### Tuning the mean nearest-neighbour distance of Y2GaSn2As (Amm2) through the strain along [100] under uniaxial stress

Here is our question. At which strain along [100] under uniaxial stress does the mean nearest-neighbour distance of Y2GaSn2As (Amm2) reach 2.9727 Å, within 0.0008 Å? We answer it with PBE calculations in VASP 6.6.1. Only the following settings can be chosen for a run: -2.4, -1.6, -0.8 and 0 %.

Our starting point is 0 %. There the calculation gives 2.9776 Å.

The current value is too high. Here the physics helps, since stretching a crystal usually moves its atoms apart. The next setting is therefore −1.6 %. It gives 2.9680 Å.

Draw a straight line through the last two runs. It reaches the target at about −0.82 %. The nearest available setting is −0.8 %, which gives 2.9730 Å.

This is within the tolerance. So the search stops here.

The next table repeats each run from the steps above. The rows follow the order of the runs.

| strain (%) | mean nearest-neighbour distance (Å) |
|---|---|
| 0 | 2.9776 |
| −1.6 | 2.9680 |
| −0.8 | 2.9730 |